The question addressed here is what strain along [0001] under uniaxial stress gives HfTiS4 (P-3m1) a minimum optical phonon frequency of 14 cm⁻¹, within 1 cm⁻¹. It is answered by a sequence of PBE+D3(BJ) calculations in VASP. Calculations are available only at the following settings: -1.2, 0, +1.2 and +2.4 %.

A first calculation at 0 % returns 34 cm⁻¹. The value is too high, and one run alone does not indicate how the setting should change. A second calculation at +2.4 % yields 14 cm⁻¹. The deviation from the target is within the tolerance, and the search stops here.